Target: an elastic constant C44 of 87.90 GPa, within 4.00 GPa. Candidates: 11 crystals with the Heusler structure. Method: PBEsol in the unnamed code, one candidate at a time. The following table gives the known mean nearest-neighbour distance of the candidates. All values are from earlier calculations.

```
candidate,mean nearest-neighbour distance (Å)
PaInRu2,2.8584
MgNi2Sn,2.6382
Al2CuRh,2.5715
LiAl2Rh,2.5897
Ti2CrPt,2.6396
LiIr2Si,2.4924
MgInNi2,2.6402
NiCu2Pb,2.6441
TaNb2W,2.8034
GaFeCo2,2.4407
LiIn2Ge,3.0287
```

The search relies on a rule for crystals with the Heusler structure. From earlier results, those with a larger mean nearest-neighbour distance mostly show a lower elastic constant C44. The first candidate is NiCu2Pb. Its elastic constant C44 comes out as 42.41 GPa. Too low. We pick a candidate with a smaller mean nearest-neighbour distance, LiIr2Si (2.4924 Å). The result is 126.63 GPa. A linear estimate from the last two results gives a mean nearest-neighbour distance of about 2.5622 Å. The closest remaining candidate is Al2CuRh, at 2.5715 Å. The result is 104.82 GPa. Linear estimate: a mean nearest-neighbour distance of about 2.6329 Å. Nearest remaining candidate: MgNi2Sn (2.6382 Å). Result: 88.47 GPa. This crystal is the match. The search took four runs.